It is to be determined at which biaxial strain in the (0001) plane a mean nearest-neighbour distance of 2.0154 Å ± 0.0006 Å is obtained for ZnCdO2 (P3m1). PET-OMAD-S calculations are run in UPET 0.3.1 for this. The runs are restricted to -2.25, -1.5, -0.75 and 0 %.

At −1.5 %, a value of 2.0074 Å is found in the first run. It is known that stretching a crystal usually moves its atoms apart. With the current value too low, the search was therefore moved to −0.75 %, which gave 2.0111 Å. About +0.12 % is obtained as a linear estimate from the last two runs. 0 % is the nearest setting available, and 2.0150 Å is found there. This result is accepted, as it falls within the tolerance of the target. The search required three runs.

The runs described in this section are listed below in chronological order.

| strain (%) | mean nearest-neighbour distance (Å) |
|---|---|
| −1.5 | 2.0074 |
| −0.75 | 2.0111 |
| 0 | 2.0150 |